The target is an in-plane stress of 9.7 GPa for Co11Pd3 (P3m1), with a tolerance of 1.0 GPa. The setting varied is the biaxial strain in the (0001) plane. Each run uses PBEsol in Quantum ESPRESSO. Calculations could be carried out at -2.4, -1.2, +1.2 and +2.4 % and at no other settings.

Run one is at +1.2 %, with a result of 5.2 GPa.

The value obtained so far is too low. Since more stretching needs more tensile stress, the search moves to +2.4 %. This run gives 9.5 GPa. The result falls within the tolerance. In total, the search took two runs.